Adjustment of biaxial strain in the (0001) plane to reach the required minimum direct gap of SrAlGeH (P3m1)

The task was to find the biaxial strain in the (0001) plane at which the minimum direct gap of SrAlGeH (P3m1) reached 1.412 eV, within 0.020 eV. This was determined with PBEsol calculations in ABINIT 10.8.3. Only the settings -1, 0, +1 and +2 % were available for runs.

The search started at +2 %, which gave 1.091 eV. The search started from an end setting, where the value was found to be too low. This left settings on one side only. +1 % followed and yielded 1.235 eV.

A straight line through the last two runs reached the target at about -0.2 %. The nearest available setting was 0 %, which gave 1.319 eV. A linear estimate from the last two results put the target at about -1.1 %. The run was made at -1 %, the closest setting, and gave 1.398 eV. The result met the target of 1.412 eV within the tolerance, so no further runs were made.